The task is to pick, from 13 crystals of space group P-4m2, the one whose effective electron mass is 0.30 mₑ within 0.03 mₑ. We work through the candidates one by one, using PBE in GPAW 26.7.0. From earlier calculations, we already know the minimum direct gap of each candidate. They are listed here.

```
candidate    minimum direct gap (eV)
AlIn5P6                         0.76
GaBAs2                          0.60
B2PN                            0.47
AlInP2                          1.58
Pb2SeS                          0.96
SiSnC2                          2.01
AlB3N4                          3.46
ZrHfN2F2                        3.59
GaBP2                           0.75
Al2Ga4Sb3P3                     0.30
ZrHf3S8                         0.76
Zr3HfO8                         4.14
MgZnO2                          1.90
```

A useful pattern from earlier results: among crystals of space group P-4m2, a larger minimum direct gap mostly comes with a larger effective electron mass. We will use this as a guide.

First up is AlIn5P6, for which we obtain 0.07 mₑ. To bring the value up toward the target, we try MgZnO2, with a larger minimum direct gap of 1.90 eV. The result is 0.26 mₑ. From a linear estimate through the last two points, the target lay near a minimum direct gap of 2.14 eV. The nearest candidate left was SiSnC2, with 2.01 eV. Its result was 0.31 mₑ. This is within the tolerance of the target, so this crystal is the one we were looking for.